### A screen of films with (11-20) faces that contain ruthenium by surface energy

Which of 11 films with (11-20) faces that contain ruthenium has a surface energy of 2.20 J/m², within 0.09 J/m²? The surface energy was calculated for one candidate at a time with SevenNet-l3i5 in SevenNet.

The mean nearest-neighbour distance of each candidate is known from earlier calculations and is listed in the table below.

```
candidate          crystal structure    film  mean nearest-neighbour distance (Å)
MgRuN2(11-20)                    R3m   6.5 Å                                1.885
Co3Ru4(11-20)                   R-3m   5.2 Å                                2.304
Al4CoRu(11-20)                  R-3m   8.1 Å                                2.408
CoRuSi2Sb2(11-20)                R3m   8.3 Å                                2.393
IrRu(11-20)                     R-3m   5.4 Å                                2.651
TiNbAl2Ru4(11-20)               R-3m  10.7 Å                                2.575
Al4CuRu(11-20)                  R-3m   4.1 Å                                2.460
RuMo(11-20)                  WC type   9.7 Å                                2.601
Ru(11-20)                        hcp   9.5 Å                                2.639
CoRu(11-20)                     R-3m   7.7 Å                                2.470
PtRu(11-20)                  WC type   8.2 Å                                2.578
```

In earlier results for films with (11-20) faces that contain ruthenium, crystals with a larger mean nearest-neighbour distance have mostly shown a higher surface energy. This observation is used to choose among the candidates.

The search begins with Al4CoRu(11-20), which gives 1.23 J/m². The value lies below the target. Ru(11-20), whose mean nearest-neighbour distance is larger at 2.639 Å, is therefore calculated next and gives 3.18 J/m². Linear estimate from the last two points: target at a mean nearest-neighbour distance of about 2.523 Å. Closest remaining candidate: TiNbAl2Ru4(11-20), at 2.575 Å. Result: 2.21 J/m². This crystal meets the target within the tolerance and is the one sought.